At what pressure does SeCO (R3m) have an effective hole mass of 2.9 mₑ, to within 0.2 mₑ? I find out with calculations in VASP, using TASK. Before these calculations I relaxed the crystal structures with a different method, HSE06+D3. Calculations can be done at 0, 1, 2 and 4 GPa and at no other settings.

I start at 0 GPa and obtain 3.4 mₑ. The first run used a setting at one end of the available range, and its result was too high. Only the settings on one side of it are left, so I run 1 GPa next. It gives 2.5 mₑ. Since the settings 0 GPa and 1 GPa are adjacent and bracket 2.9 mₑ without either coming within the tolerance, no setting satisfies the target. I take 1 GPa, with 2.5 mₑ, as the closest result. Linear interpolation between the two suggests about 0.6 GPa.